Using VASP with r2SCAN, we search for the strain along [001] under uniaxial stress at which the mean nearest-neighbour distance of HfO2 (P4_2/nmc) equals 2.035 Å to within 0.001 Å. Calculations can be run only at the settings 0, +1.5, +3 and +4.5 %.

The first run, at 0 %, gives 2.051 Å. Too high at the first, end-of-range setting. That leaves settings on one side only. The next, +1.5 %, gives 2.046 Å. Fitting a straight line to the last two points, we expect the target at roughly +4.8 %. The closest available choice, +4.5 %, yields 2.035 Å. Since this falls within the tolerance, the search ends after three runs.